At what biaxial strain in the (0001) plane does the mean nearest-neighbour distance of Zr5C2N3 (R-3m) come to 2.267 Å, within 0.002 Å? I answered this with PBEsol calculations in VASP. It should be said that runs could only be carried out at -2.4, -1.2, 0, +1.2 and +2.4 %, and no intermediate settings were considered.

At 0 %, the first calculation gives 2.291 Å. It is known that stretching a crystal usually moves its atoms apart. As the result up to this point was too high, this pointed towards −1.2 %, which gave 2.279 Å. A linear estimate from the last two runs puts the target at roughly −2.4 %, so the next run was at −2.4 %, the closest setting available. It gives 2.268 Å. This is within the tolerance, so the search ended here.